Here we have 13 films that contain silicon, and we look for one with a work function of 3.669 eV, within 0.060 eV. The work function is calculated for one candidate at a time with PBE in VASP 6.6.1.

Here is the mean nearest-neighbour distance for each candidate, as found in earlier calculations:

```
candidate       crystal structure    film  mean nearest-neighbour distance (Å)
PdRuSi4(11-20)               R-3m   4.0 Å                               2.4176
ZrSi(010)                    Cmcm  14.9 Å                               2.6507
NiPtSi(110)                 I-4m2   7.8 Å                               2.3672
CoSi2(111)               fluorite  12.4 Å                               2.3001
CoNiSiGe(001)              P2_1/m   5.9 Å                               2.2798
TaWSi4(100)                  Cmmm   9.2 Å                               2.5923
EuCo2Si2(101)              I4/mmm  10.9 Å                               2.3767
CoNiSi4(101)               P4/mmm  12.4 Å                               2.3049
TiSi(010)                    Cmmm   8.4 Å                               2.6334
CoNiSi(110)          half-Heusler   9.5 Å                               2.2961
TiTaSi2(100)                 Immm   3.6 Å                               2.5524
VCoSi(010)                   Pnma   5.3 Å                               2.2949
NbReSi(10-10)               P-62m   5.9 Å                               2.5324
```

For films that contain silicon, a larger mean nearest-neighbour distance mostly goes with a smaller work function, as earlier results show. That helps us decide which candidate to try. The first candidate is ZrSi(010), which gives 3.227 eV. Since the result is too low, the next candidate should have a smaller mean nearest-neighbour distance. We take TiTaSi2(100) (2.5524 Å) and get 3.661 eV. That is the crystal we wanted. The search ends here.